Search for the share of Ga replaced by Al that brings the volume per atom of Ga2In2AsP3 (R3m) to 23.493 Å³, within 0.010 Å³, using MACE-MPA-0+D3(BJ) calculations in MACE. The available settings are 0, 25, 50, 75 and 100 %. No runs are possible between or beyond them.

The first calculation, at 100 %, comes out at 23.438 Å³. A value below the target at the end of the range leaves only one direction open. The run with 50 % comes next and gives 23.568 Å³.

Drawing a straight line through the last two points puts the target near 79 %. The closest setting on offer is 75 %. Result: 23.490 Å³. Inside the tolerance, so search finished. Total: three runs.